# Finding the share of Zr replaced by Hf at which ZrO2 (P4_2/nmc) reaches the wanted density

We look for the share of Zr replaced by Hf at which ZrO2 (P4_2/nmc) has a density of 9.2 g/cm³, within 0.2 g/cm³. All runs use PBE in Quantum ESPRESSO. Runs are possible only at 0, 25, 50, 75 and 100 %.

The first run, at 50 %, gives 8.1 g/cm³. The value is too low, but a single run cannot tell which way to move. At 100 % we get 10.3 g/cm³.

A linear estimate from the last two runs puts the target near 75 %. We run at 75 %, the closest available setting, and get 9.2 g/cm³. The result meets the target of 9.2 g/cm³ within tolerance, and the search is complete.